So, for ZrTi2SnS8 (single layer): which biaxial strain in its plane brings its ionisation energy to 6.31 eV, to within 0.01 eV? We'll work it out with PBEsol, using VASP. We can only run it at 0, +1, +2 and +4 %, so those are the settings to pick from.

We start at 0 % and get 6.15 eV.

Here the first run already used the outermost setting and landed too low. With only one side left to try, we take +2 %, and the result is 6.31 eV. That's within the tolerance of the target, so we can stop here.